Which of 14 crystals of space group R-3m has a density of 8.211 g/cm³, within 0.200 g/cm³? We calculate the density for one candidate at a time, with PBE in VASP. The mean atomic mass of every candidate is already known. The table lists it.

```
candidate  mean atomic mass (u)
SrTe7                       123
HgSe2                       120
CsSn2                       123
AuIr                        195
B3C                          11
LiReS2                       64
Al3P2                        29
Bi4Te3                      174
Al2Cd3P4                     57
YB                           50
TiGe                         60
HfTiH6                       29
Mg2Zn3O                      43
Al2H3                        11
```

The choice follows a trend seen in earlier results for crystals of space group R-3m. In these crystals, the density mostly rises with the mean atomic mass. A higher mean atomic mass usually means a higher density. The first candidate is LiReS2. Its density comes out at 6.617 g/cm³. The result is below the target. We turn to a crystal with a higher mean atomic mass: HgSe2, at 120 u. Its result is 8.127 g/cm³. That is close enough to 8.211 g/cm³. The search among the crystals ends here.